At which biaxial strain in the (0001) plane does the mean nearest-neighbour distance of ZnTe (wurtzite) come to 2.658 Å, within 0.002 Å? The question is addressed by calculations with PET-MAD-S 1.6, carried out in UPET 0.3.1. Runs can be carried out at -1.5, 0, +1.5 and +3 %, and at no other settings.

At 0 %, the initial calculation yields 2.646 Å.

Given that stretching a crystal usually moves its atoms apart, and that the present value is too low, the setting +3 % follows. Its result is 2.657 Å.

In total two runs were needed, as this result falls within the tolerance.